In this part I wanted to find out which of 9 films with (10-11) faces has a net spin moment per atom of 1.075 μB, within 0.030 μB. I calculated the net spin moment per atom for one candidate at a time with PBEsol in the unnamed plane-wave code.

From earlier calculations, I already knew the mean nearest-neighbour distance of each candidate. These values are listed here:

| candidate | crystal structure | film | mean nearest-neighbour distance (Å) |
|---|---|---|---|
| Ni3Au2(10-11) | R-3m | 7.0 Å | 2.46 |
| CoAs2O6(10-11) | P-31m | 9.1 Å | 1.82 |
| HfFe6Ge6(10-11) | P6/mmm | 11.3 Å | 2.44 |
| Fe4GeSn3(10-11) | – | 8 Å, Ge at the surface | 2.49 |
| CrB2(10-11) | P6/mmm | 9.6 Å | 1.84 |
| FeSn(10-11) | – | 8 Å, Sn at the surface | 2.54 |
| LiFe6Ge4(10-11) | R-3m | 8.4 Å | 2.39 |
| Ni4Pd(10-11) | R-3m | 6.6 Å | 2.39 |
| AlGaFe3(10-11) | R-3m | 12.5 Å | 2.41 |

My choice was guided by a trend in earlier results for films with (10-11) faces: those with a larger mean nearest-neighbour distance mostly also have a larger net spin moment per atom.

1. The first candidate I calculated was Fe4GeSn3(10-11), and its net spin moment per atom came out as 1.031 μB.
2. Since the result was below the target, I moved to a larger mean nearest-neighbour distance and tried FeSn(10-11) (2.54 Å), which gave 1.052 μB.

I found that FeSn(10-11) reaches 1.052 μB, which meets the target, so the search ended here after two runs.